**Finding a target density in crystals of space group Cm**

The task is to find, among 12 crystals of space group Cm, a crystal with a density of 6.7 g/cm³, give or take 0.3 g/cm³. We compute the candidates one by one with PET-OMat-S in UPET 0.3.1. For all candidates, the mean atomic mass is known in advance:

\begin{tabular}{lr}
\hline
candidate & mean atomic mass (u) \\
\hline
Si8Ge5C3 & 38.99 \\
Si2Sn3 & 82.46 \\
MgNbVO6 & 29.35 \\
GaIn3N4 & 58.78 \\
Sc3Al5N8 & 23.86 \\
Hf2CoPt3Si4 & 111.35 \\
Cd7Te3Se3S & 102.76 \\
B2AsN & 27.64 \\
AlW3Mo2N6 & 71.20 \\
Zn4Te2SeS & 78.47 \\
Cr2WMoN4 & 54.98 \\
Al3GaAsP3 & 39.81 \\
\hline
\end{tabular}

Earlier results show a trend for crystals of space group Cm. A higher mean atomic mass usually comes with a higher density. We choose candidates with this in mind.

We start with AlW3Mo2N6, which gives 11.8 g/cm³. Too high. Next is Sc3Al5N8, whose mean atomic mass is lower, at 23.86 u. The result is 3.3 g/cm³. A line through the last two points suggests a mean atomic mass of roughly 42.80 u. Among those left, Al3GaAsP3 is closest at 39.81 u and gives 3.1 g/cm³. The result for Al3GaAsP3 moved away from the target, against the rule of thumb. So the mean atomic mass is not all that counts. We continue. Since the result is too low, the next candidate has a higher mean atomic mass: GaIn3N4, at 58.78 u, giving 6.5 g/cm³. This crystal fits, and the search is done after four runs.